# Finding the strain along [001] under uniaxial stress that gives Mo (bcc) a chosen mean nearest-neighbour distance

Calculations with PBEsol, run in Quantum ESPRESSO, can tell us at which strain along [001] under uniaxial stress the mean nearest-neighbour distance of Mo (bcc) comes to 2.703 Å, within a tolerance of 0.001 Å. Only the following settings can be computed: -2.4, -1.2, 0, +1.2 and +2.4 %.

At 0 %, the starting point, the result is 2.708 Å.

With the current result too high, physics offers a clear hint: stretching a crystal usually moves its atoms apart. Following that hint, the search moves to −2.4 %, which gives 2.697 Å.

The last two points, joined by a straight line, suggest about −1.1 %. So the next run is at −1.2 %, the nearest setting, with a result of 2.702 Å.

The target of 2.703 Å has now been reached closely enough, and the search finishes after three runs.

For reference, all the runs mentioned so far are collected here in the order they were made.

\begin{tabular}{lr}
\hline
strain (\%) & mean nearest-neighbour distance (Å) \\
\hline
0 & 2.708 \\
-2.4 & 2.697 \\
-1.2 & 2.702 \\
\hline
\end{tabular}